### Screening crystals of space group Cmcm for a target minimum direct gap

The search looks among 10 crystals of space group Cmcm for one with a minimum direct gap of 3.397 eV, to within 0.100 eV. Candidates are calculated one after the other with r2SCAN+D3(BJ) in VASP.

The table below lists the formation energy of every candidate, taken from earlier calculations.

<table>
<tr><th>candidate</th><th>formation energy (eV/atom)</th></tr>
<tr><td>AgC2N3</td><td>0.3318</td></tr>
<tr><td>CuBiTeCl2</td><td>−0.6023</td></tr>
<tr><td>CuBiCl2O</td><td>−0.9111</td></tr>
<tr><td>CuBiSeCl2</td><td>−0.7167</td></tr>
<tr><td>AuC2N3</td><td>0.3594</td></tr>
<tr><td>CuC2N3</td><td>0.2746</td></tr>
<tr><td>LiBiSCl2</td><td>−1.3230</td></tr>
<tr><td>LiC2N3</td><td>−0.2009</td></tr>
<tr><td>CuBiSCl2</td><td>−0.7733</td></tr>
<tr><td>AgBiSCl2</td><td>−0.7972</td></tr>
</table>

For crystals of space group Cmcm, earlier results suggest that the minimum direct gap is mostly larger where the formation energy is higher. The choice of candidates follows this trend. First, LiBiSCl2 is calculated. Its minimum direct gap is 2.822 eV. Since the value is too low, the search turns to a higher formation energy, choosing CuBiCl2O (−0.9111 eV/atom). It gives 0.370 eV. With CuBiCl2O, the value moved the wrong way despite the rule of thumb, showing that the formation energy alone does not decide the outcome. The search continues from here. To bring the value up, a crystal with a higher formation energy is chosen: AgC2N3, at 0.3318 eV/atom. It gives 3.360 eV. Since the value is within the tolerance, this crystal is the answer, and no further crystals need to be checked.